The pressure at which Pd2Si (P-62m) reaches a desired maximum zone-centre phonon frequency without LO shift

To find where the maximum zone-centre phonon frequency without LO shift of Pd2Si (P-62m) comes to 390 cm⁻¹, within 2 cm⁻¹, we vary the pressure and calculate each setting with PBEsol in the unnamed code. We can compute the crystal only at 0, 2.5, 5 and 7.5 GPa.

Starting at 0 GPa, we get 367 cm⁻¹. The search starts at an extreme setting, and the value there is too low. That leaves only one direction to go. Setting 2.5 GPa comes next and yields 377 cm⁻¹.

A linear estimate places the target around 5.8 GPa. We take the nearest setting, 5 GPa, and obtain 385 cm⁻¹. A straight line through the last two runs reaches the target at about 6.6 GPa. The nearest available setting is 7.5 GPa, and it gives 393 cm⁻¹. The search ends without a match. Settings 5 GPa and 7.5 GPa sit next to each other and their results enclose the target of 390 cm⁻¹, but each falls outside the tolerance. The best available is 7.5 GPa, giving 393 cm⁻¹. Interpolating linearly between the two puts the target at roughly 6.6 GPa.